# Which value of the biaxial strain in the (001) plane gives La2AlFeO6 (C2/m) the required mean nearest-neighbour distance

Here is a search problem. For La2AlFeO6 (C2/m), at which biaxial strain in the (001) plane does the mean nearest-neighbour distance come to 2.010 Å within 0.001 Å? The runs use PBEsol in VASP. Keep in mind that results can be obtained for 0, +1, +2 and +3 % only, so those are the settings we can check.

The first run, at +1 %, gives 2.014 Å.

The value so far is too high. Since stretching a crystal usually moves its atoms apart, the next setting should be 0 %. It gives 2.007 Å. The search ends without a match. The target of 2.010 Å falls between 0 % and +1 %, two neighbouring settings, and neither is close enough. The better of them is 0 %, at 2.007 Å. A straight line between their results crosses the target at about +0.4 %.